## A crystal with the wanted surface energy among films with (100) faces that contain phosphorus

To find a surface energy of 0.18 J/m² within 0.04 J/m² among 10 films with (100) faces that contain phosphorus, we calculated the candidates one at a time with CHGNet 0.3.0 in the chgnet package.

Earlier calculations have already provided the mean nearest-neighbour distance for all candidates. They are:

| candidate | crystal structure | film | mean nearest-neighbour distance (Å) |
|---|---|---|---|
| RuP2(100) | Pnnm | 5.1 Å | 2.2110 |
| MnP(100) | Pnma | 10.3 Å | 2.2729 |
| In3AsP2(100) | Imm2 | 8.4 Å | 2.5340 |
| In3SbP2(100) | Imm2 | 8.6 Å | 2.5769 |
| CaCo2P2(100) | I4/mmm | 5.7 Å | 2.3308 |
| Li3PS4(100) | I-42m | 8.3 Å | 2.1616 |
| CeRuPO(100) | P4/nmm | 4.0 Å | 2.2627 |
| GaInP2(100) | Pmn2_1 | 8.0 Å | 2.3871 |
| AlGa2AsP2(100) | I-4m2 | 7.8 Å | 2.3590 |
| Al2BAsP2(100) | Imm2 | 5.5 Å | 2.0958 |

For films with (100) faces that contain phosphorus, earlier results point to a rule: a larger mean nearest-neighbour distance usually means a lower surface energy. That guides the choice of candidates. We start with MnP(100), which gives 1.24 J/m². Since that is too high, we pick In3SbP2(100), whose mean nearest-neighbour distance is larger at 2.5769 Å. Its result is 0.16 J/m². That fits, so the search stops with this crystal.